Crystals of space group R3m that contain antimony with a prescribed Debye temperature

Which of 9 crystals of space group R3m that contain antimony has a Debye temperature of 259 K, within 5 K? Candidates are calculated one after another with PBEsol in VASP.

Earlier calculations give the mean nearest-neighbour distance of each candidate, as listed below.

\begin{tabular}{lr}
\hline
candidate & mean nearest-neighbour distance (Å) \\
\hline
ZnAlSbSe & 2.508 \\
AlGa3Sb4 & 2.650 \\
Al3InSb4 & 2.684 \\
AlIn3Sb2P2 & 2.610 \\
Ga4SbAs2P & 2.437 \\
Al3InSb3As & 2.590 \\
AlGa3SbP3 & 2.413 \\
Al2SbP & 2.450 \\
BiSb7 & 2.937 \\
\hline
\end{tabular}

Within crystals of space group R3m that contain antimony, earlier results link a larger mean nearest-neighbour distance to a lower Debye temperature in most cases, which guides the choice of candidates. AlGa3SbP3 comes first. Its Debye temperature is 379 K. With the result too high, AlGa3Sb4 is chosen for its larger mean nearest-neighbour distance of 2.650 Å. It returns 262 K. This crystal matches the target of 259 K and is the one that was looked for. The search ends after two runs.